Here we have 14 crystals that contain gallium, and we want the one whose minimum direct gap is 2.928 eV, give or take 0.100 eV. The minimum direct gap of each candidate gets calculated with PBE0@PBE in GPAW 26.7.0, one after the other. One thing to keep in mind is that the structures were relaxed beforehand with a different method, PBE.

What we have to start with is the mean atomic mass of each one:

\begin{tabular}{lrr}
\hline
candidate & structure & mean atomic mass (u) \\
\hline
AlGa3AsP3 & Amm2 & 50.50 \\
Al2GaP3 & Cm & 36.10 \\
Ga2InN3 & R3 & 49.38 \\
GaAlN2 & P-6m2 & 31.18 \\
YGaN2 & Cm & 46.66 \\
AlGaIn2S6 & R3 & 51.87 \\
Y4AlGa3N8 & P-4 & 43.99 \\
Ga2O3 & C2/m & 37.49 \\
YGaIn2N4 & Cm & 55.54 \\
GaP & R-3m & 50.35 \\
AlGa3P4 & P3m1 & 45.01 \\
GaIn3P4 & P-43m & 67.26 \\
Mg2Al2GaInO8 & Pm & 29.65 \\
Ga2InBiO6 & R3 & 55.92 \\
\hline
\end{tabular}

Earlier results for crystals that contain gallium show that those with a higher mean atomic mass mostly have a smaller minimum direct gap, so we use that to choose.

Our first calculation is for Y4AlGa3N8, which comes to 3.707 eV. That is too high, so a crystal with a higher mean atomic mass comes next: AlGaIn2S6, with a mean atomic mass of 51.87 u. It gives 2.369 eV. From a straight line through the last two results, we'd want a mean atomic mass around 48.58 u. That points to Ga2InN3 (49.38 u), with a result of 2.381 eV. Below the target. Next is AlGa3P4, whose mean atomic mass is lower at 45.01 u, giving 2.893 eV. So this is the crystal we were looking for.